Sought among 13 films with (11-20) faces that contain tin: an electron affinity of 3.26 eV, within 0.05 eV. Candidates are calculated one at a time with r2SCAN in VASP. Geometries come from a relaxation with PBEsol. Earlier calculations give the band gap of each candidate:

| candidate | crystal structure | film | band gap (eV) |
|---|---|---|---|
| SiGe2Sn(11-20) | R3m | 8.2 Å, H-capped | 1.33 |
| Si3SnC4(11-20) | P3m1 | 8.0 Å | 0.72 |
| Si3Ge2Sn(11-20) | P3m1 | 6.0 Å, H-capped | 1.71 |
| Sn2PbSe3(11-20) | P-3m1 | 4.2 Å | 1.48 |
| GeSn2Te2S(11-20) | P3m1 | 8.4 Å | 0.78 |
| Ge2Sn(11-20) | P-3m1 | 8.4 Å, H-capped | 1.06 |
| GeSnTeS(11-20) | R3m | 6.2 Å | 0.46 |
| SnPbSeS(11-20) | R3m | 6.3 Å | 0.40 |
| Sn2TeS(11-20) | R-3m | 8.5 Å | 0.80 |
| MgSnCS(11-20) | R3m | 5.7 Å | 0.26 |
| NaSnN(11-20) | P6_3mc | 8.3 Å | 0.74 |
| SiGe4Sn(11-20) | P3m1 | 6.1 Å, H-capped | 1.53 |
| ZnSnN2(11-20) | P3m1 | 5.1 Å | 0.42 |

Among films with (11-20) faces that contain tin, those with a larger band gap have mostly had a smaller electron affinity in earlier results, which guides the search. Starting with GeSn2Te2S(11-20): electron affinity 3.95 eV. The result is too high, which points to a larger band gap. The next candidate is therefore SiGe2Sn(11-20), with a band gap of 1.33 eV, and it gives 3.35 eV. Linear estimate for band gap: about 1.41 eV. Next Sn2PbSe3(11-20), the nearest remaining at 1.48 eV: 3.40 eV. Against the rule of thumb, the result for Sn2PbSe3(11-20) moved away from the target. Band gap alone does not decide it. Search continues. As the value is too high, a candidate with a larger band gap is selected, namely SiGe4Sn(11-20), with 1.53 eV. Its result is 3.27 eV. Match found after four runs: this crystal meets 3.26 eV within tolerance.